Determination of the biaxial strain in the (010) plane at which BaSrZr2O6 (Imm2) attains a specified mean nearest-neighbour distance

At which biaxial strain in the (010) plane does the mean nearest-neighbour distance of BaSrZr2O6 (Imm2) come to 2.2115 Å, to within 0.0030 Å? This is answered here by rigid-ion Morse calculations using LAMMPS. Runs are limited to the following settings: -3, -2, -1 and 0 %.

The search is begun at 0 %, where 2.2297 Å is found. The current value being too high, the next setting is taken on the side indicated by the fact that stretching a crystal usually moves its atoms apart. At -2 %, 2.1924 Å is found. From a straight line through the two latest points, the target is expected at about -1.0 %. A run at -1 %, the nearest possible setting, gives 2.2103 Å. Agreement with the target within the tolerance is reached, and the search is closed, three runs having been made.